Finding the strain along [010] under uniaxial stress that gives SrSnO3 (Imma) the wanted volume per atom

We look for the strain along [010] under uniaxial stress that gives SrSnO3 (Imma) a volume per atom of 13.33 Å³, within 0.01 Å³, using HSE06 calculations in VASP 6.6.1. Runs can only be set up at the following settings: 0, +1.2, +2.4 and +3.6 %.

We start at 0 % and obtain 13.25 Å³. So far the result is too low, and it is known that stretching a crystal usually gives it more volume. The search therefore continues with +1.2 % and obtains 13.33 Å³. Since this is within the tolerance, no further runs are needed. In total the search took two runs.